**Finding the pressure that gives Si2GeO6 (C222) a chosen lattice parameter a**

For Si2GeO6 (C222), we look for the pressure that gives a lattice parameter a of 4.971 Å (within 0.006 Å). Calculations with rigid-ion Morse in LAMMPS 22 Jul 2025 will tell us. The available settings are 0, 2.5, 5, 7.5 and 10 GPa. No values in between can be computed here.

Run one, at 2.5 GPa, gives 5.065 Å.

Physics tells us that pressure usually shortens the lattice parameters. The value is too high, so we step to 5 GPa. The result is 5.032 Å.

Fit a straight line to the last two points. The target falls at roughly 9.6 GPa. So we run at 10 GPa, the nearest setting. We get 4.970 Å.

That is within the tolerance, so the search ends.